**Target Young's modulus among crystals that contain indium**

Calculations with PET-MAD-S 1.6 in UPET are made one candidate at a time to find which of 14 crystals that contain indium has a Young's modulus of 56 GPa, within 5 GPa. Earlier calculations give the following values of mean nearest-neighbour distance for the candidates.

| candidate | mean nearest-neighbour distance (Å) |
|---|---|
| Ga2InAs3 (I-4m2) | 2.50 |
| AlInB2P4 (R3m) | 2.12 |
| In2O3 (R-3c) | 2.13 |
| Ga2In2Sb3As (Pm) | 2.61 |
| In6Se7 (P2_1/m) | 2.72 |
| Al3Ga2InP2N4 (Cm) | 2.02 |
| Al2In6Sb2As5P (Imm2) | 2.55 |
| In6SbAs3P2 (P3m1) | 2.62 |
| InB3Sb4 (Pm) | 2.34 |
| YSc4InN6 (Cmmm) | 2.22 |
| Ga2InSbAsP (Pmn2_1) | 2.48 |
| In4Se3S (Pm-3m) | 2.91 |
| Ga2InCu3Se3S3 (P31m) | 2.33 |
| In4SbAs3 (P-43m) | 2.68 |

As a guide, earlier data on crystals that contain indium show that the Young's modulus is mostly lower for those whose mean nearest-neighbour distance is larger. Candidate 1 is In2O3, and the result is 184 GPa. Since the value exceeds the target, a crystal with a larger mean nearest-neighbour distance is chosen next. This is Al2In6Sb2As5P, at 2.55 Å, which gives 67 GPa. The linear estimate from the last two results is a mean nearest-neighbour distance of about 2.59 Å. Ga2In2Sb3As, with 2.61 Å, is the nearest remaining candidate. Its result is 64 GPa. A straight line through the last two results puts the target at a mean nearest-neighbour distance of about 2.77 Å. Of the remaining candidates, In6Se7 comes nearest (2.72 Å) and gives 49 GPa. Drawing a straight line through the two latest results gives a mean nearest-neighbour distance of roughly 2.67 Å. Among the candidates left, In4SbAs3 (2.68 Å) is closest and gives 59 GPa. This lies inside the tolerance, which identifies this crystal as the one sought.